Among 11 films with (001) faces, I want one whose ionisation energy is 5.0 eV, within 0.1 eV. I run PW91 in GPAW, one candidate after another. All structures had been relaxed with PBEsol first. The band gap of every candidate is already known from earlier calculations. I list them here.

```
candidate       crystal structure                    film  band gap (eV)
MnO2(001)                  rutile                   5.7 Å          0.167
TeO2(001)                       –  9 Å, Te at the surface          2.437
Te3Se2O10(001)                  –  9 Å, Se at the surface          2.379
SnO2(001)                  rutile                   4.8 Å          0.549
PbTe(001)               rock salt                  16.1 Å          0.861
Si2Te3O10(001)                  –  9 Å, Si at the surface          3.337
MnWO4(001)                   P2/c                   5.0 Å          1.613
ZrTiO4(001)                  P2/c                  12.7 Å          2.270
Si(001)                   diamond        16.3 Å, H-capped          0.924
TiO2(001)                       –   9 Å, O at the surface          2.670
SiO2(001)                P4_32_12                   9.1 Å          3.449
```

Among films with (001) faces, a larger band gap has mostly gone with a higher ionisation energy in earlier results. This guides my choice.

I start with PbTe(001). Its ionisation energy comes out at 4.4 eV.

That is below the target. Next is MnWO4(001), with a larger band gap of 1.613 eV. Result: 5.8 eV.

Linear estimate: the target lies near a band gap of 1.183 eV. The closest remaining candidate is Si(001) (0.924 eV), which gives 4.9 eV.

So this is the one, and I stop here.